# Finding the biaxial strain in the (0001) plane at which Hf2P (P-62m) reaches a given strain normal to the plane

Using PBEsol in VASP, we search for the biaxial strain in the (0001) plane at which the strain normal to the plane of Hf2P (P-62m) lies within 0.30 % of 2.54 %. Only the settings -3, -1.5, +1.5 and +3 % are open to calculation, so the search proceeds over this list alone.

A first calculation at +3 % yields -3.61 %. At this stage the value is too low. It is known that a crystal that is stretched in a plane usually gets thinner across it, and so the setting +1.5 % should bring the value closer to the target. The run gives -1.46 %. From a linear estimate through the last two runs, the target should lie near -1.3 %. The closest setting on offer is -1.5 %, which gives 1.31 %. A linear estimate from the last two points puts the target at roughly -2.8 %, so the next run is at -3 %, the nearest setting we can use. It yields 2.70 %. This is within the tolerance of the target, so the search ends here.